The goal is a volume per atom of 13.8 Å³, within 0.6 Å³. There are 11 crystals of two elements to choose from, and each is calculated with LDA in ABINIT only when needed.

For every candidate, the mean atomic mass is already available:

| candidate | mean atomic mass (u) |
|---|---|
| InAs (wurtzite) | 94.87 |
| AgSe (zinc blende) | 93.42 |
| HfO2 (P4_2/nmc) | 70.16 |
| SnC (zinc blende) | 65.36 |
| Nb3Rh (Pm-3n) | 95.41 |
| TiC (P6_3/mmc) | 29.94 |
| BaSn (Cmcm) | 128.02 |
| HfS2 (P6_3mc) | 80.87 |
| VSi2 (P6_222) | 35.70 |
| NbSi2 (P6_422) | 49.69 |
| ZrS2 (P4_2/nmc) | 51.78 |

The choice is guided by earlier results for crystals of two elements, where a larger volume per atom is mostly found together with a higher mean atomic mass.

We start with InAs. Its volume per atom comes out as 27.3 Å³.

The result is too high, so the search moves to a lower mean atomic mass. For ZrS2, with 51.78 u, the value is 19.6 Å³.

That is too high, so the next candidate should have a lower mean atomic mass: TiC, with 29.94 u. It gives 11.6 Å³.

From a linear estimate based on the last two results, the target lies near a mean atomic mass of 35.95 u. We take VSi2 (35.70 u) and get 12.2 Å³.

The result is too low, so the search moves to a higher mean atomic mass. For NbSi2, with 49.69 u, the value is 14.1 Å³.

Here the search ends, since this is the crystal we wanted.